## Screening crystals of space group P3m1 for a target Fermi velocity

Calculations with PBEsol in the unnamed code are carried out on 11 crystals of space group P3m1, one at a time, to find one with a Fermi velocity of 2.03 ×10⁵ m/s, within 0.20 ×10⁵ m/s. The following table lists the candidates and their known mean atomic mass.

```
candidate	mean atomic mass (u)
LiNiSO	28.4
Pt2RhIr	171.3
InAgAuSn	134.6
CuAg2Ru	95.1
SnTeSe	108.4
TiMoC	51.9
SnSbCl	92.0
AlWMoC	79.7
AlRu	64.0
NbCrMo	80.3
Ti2AlAg	57.6
```

In earlier results for crystals of space group P3m1, those with a higher mean atomic mass have mostly shown a higher Fermi velocity. The search makes use of this relation when selecting candidates.

The search begins with AlWMoC. Its Fermi velocity is calculated to be 3.47 ×10⁵ m/s. As the result is too high, a candidate with a lower mean atomic mass is taken next. For Ti2AlAg (57.6 u), the calculation gives 2.63 ×10⁵ m/s. On a linear estimate from the last two results, the target corresponds to a mean atomic mass of about 41.8 u. The candidate nearest to this is TiMoC, at 51.9 u, and the calculation gives 2.06 ×10⁵ m/s. With this result the search is complete after three runs. The crystal matches 2.03 ×10⁵ m/s within the tolerance.